Searching over the biaxial strain in the (110) plane for a wanted in-plane stress of Sn (diamond)

Here we search for the biaxial strain in the (110) plane that gives Sn (diamond) an in-plane stress of 0.47 GPa, to within 0.09 GPa. The calculations are done with r2SCAN, using the unnamed plane-wave code. Before we look for an answer, keep in mind that calculations can only be run at a fixed set of settings, namely -1, -0.5, +0.5 and +1 %.

The search starts at +1 %, where the result is 0.85 GPa. The value so far is too high. We know that more stretching needs more tensile stress, so the next setting should lie on the side this points to. We try -0.5 %, which gives -0.45 GPa. A straight line through the last two runs reaches the target at about +0.56 %. The nearest setting available is +0.5 %, and it gives 0.44 GPa. Because this is within the tolerance, the search is finished after three runs.